Among 12 crystals that contain tellurium, we look for one with a density of 4.7 g/cm³, within 0.2 g/cm³. The density is calculated with SCAN+rVV10 using VASP 6.6.1, for one candidate after another. The following table lists the candidates together with their mean atomic mass, which is already known.

```
candidate    structure  mean atomic mass (u)
Cd4TeS3          P-43m                 84.18
TeO2          P4_12_12                 53.20
MgTe          wurtzite                 75.95
Mg4TeS3             Cm                 40.12
BiSbTe3           P2/m                142.71
HfTeSe            C2/m                128.35
Cd4Te3S          P-43m                108.06
Mg4Te3S             Cm                 64.01
LiIn3Sb2Te2      P-4m2                106.27
GaInGe2Te6        P312                109.54
VTe2         CdI2 type                102.05
Bi4Te4SO          P2/m                139.44
```

For crystals that contain tellurium, a higher mean atomic mass has mostly gone together with a higher density in earlier results. We use this to decide which candidate to try.

The first candidate is Bi4Te4SO, with a density of 7.9 g/cm³. This is too high, so a crystal with a lower mean atomic mass comes next: MgTe, with 75.95 u. It gives 3.8 g/cm³. A straight line through the last two results puts the target at a mean atomic mass of about 89.89 u. Of the remaining candidates, Cd4TeS3 comes nearest, with 84.18 u, and gives 5.1 g/cm³. After three runs, it is worth taking stock. The rule behind the search, together with the values computed so far, places the wanted mean atomic mass between 75.95 u and 84.18 u. None of the candidates left to try has a value in that interval, so the search stops at this point. Of the crystals computed, Cd4TeS3 came closest, at 5.1 g/cm³.